# Finding the biaxial strain in its plane that gives WSeS (single layer) a chosen maximum zone-centre phonon frequency without LO shift

For WSeS (single layer), we want to find the biaxial strain in its plane at which the maximum zone-centre phonon frequency without LO shift comes to 419.4 cm⁻¹, within 1.0 cm⁻¹. We answer this with calculations using GFN1-xTB in tblite. Before we look for an answer, keep in mind that calculations can only be run at a fixed set of settings, namely -2, -1, 0, +1 and +2 %.

As a starting point we choose -2 %, and the calculation gives 432.2 cm⁻¹.

With -1 %, the next run gives 427.3 cm⁻¹. We chose this setting because the first run, made at one end of the range, gave a value that was too high, which leaves only the settings on one side.

The last two runs define a straight line, and that line reaches the target near +0.6 %. The closest setting on offer is +1 %. It gives 417.0 cm⁻¹.

The results at -1 % and +1 % lie on either side of the target. A setting between them, 0 %, is the natural next choice. It gives 422.3 cm⁻¹.

Here no available setting gives the target. The neighbouring settings 0 % and +1 % give results on either side of 419.4 cm⁻¹, yet both fall outside the tolerance. The nearest result comes from +1 %, which gives 417.0 cm⁻¹. If we draw a straight line between the two results, it meets the target at about +0.5 %.

It helps to see all the runs side by side, so they are summarized below in the order in which they were done.

```
strain (%)  max. phonon at Γ, no LO shift (cm⁻¹)
-2                                         432.2
-1                                         427.3
1                                          417.0
0                                          422.3
```